Which of 16 crystals of space group Pmm2 that contain selenium reaches a mean nearest-neighbour distance of 2.6936 Å within 0.0200 Å? We answer this by calculating each candidate in turn with PET-OMat-S in UPET 0.3.1. Each candidate comes with a known mean atomic mass, listed below.

```
candidate	mean atomic mass (u)
MgCdTeSe	86
Mg2Cd2Te3Se	92
Mg2Cd2Te2SeS	80
MgZnSeS	50
Pb2SeS	131
Zn4SeS3	55
MgBeCd2Se4	72
CdPbSeS	108
Hg4SeS3	122
Hg4TeSeS2	134
Ge2SeS	64
VCuSeS	56
ZnBeCd2Se4	77
MgSnSeS	64
HgPbSeS	130
Pb4Te2SeS	149
```

Earlier results for crystals of space group Pmm2 that contain selenium show that those with a higher mean atomic mass mostly have a larger mean nearest-neighbour distance. This guides the choice of candidates. The first candidate is CdPbSeS, and its mean nearest-neighbour distance comes out as 2.7353 Å. Since the value lies above the target, we choose a lower mean atomic mass and calculate Mg2Cd2Te3Se (92 u), which gives 2.7342 Å. The result exceeds the target. We therefore pick MgCdTeSe, whose mean atomic mass is lower at 86 u, and obtain 2.6927 Å. This crystal meets 2.6936 Å, and the search concludes.